Pressure as a control parameter for the basal-plane Drude plasma energy of NbB2 (P6/mmm)

The question addressed here is the pressure needed for the basal-plane Drude plasma energy of NbB2 (P6/mmm) to reach 8.29 eV within 0.01 eV. It is answered by PBE calculations run in VASP. Calculations are available only at 0, 2.5, 5 and 10 GPa.

The first run, at 2.5 GPa, gives 8.35 eV. The value exceeds the target, but one run alone does not reveal the direction to go. A second run at 10 GPa gives 8.51 eV. A straight line through the previous two results crosses the target at about -0.3 GPa. Taking the nearest available setting, 0 GPa, yields 8.29 eV. This meets the target 8.29 eV within the tolerance, and no further run is needed.

The table below lists all runs described above in the order in which they were carried out.

| pressure (GPa) | basal-plane Drude plasma energy (eV) |
|---|---|
| 2.5 | 8.35 |
| 10 | 8.51 |
| 0 | 8.29 |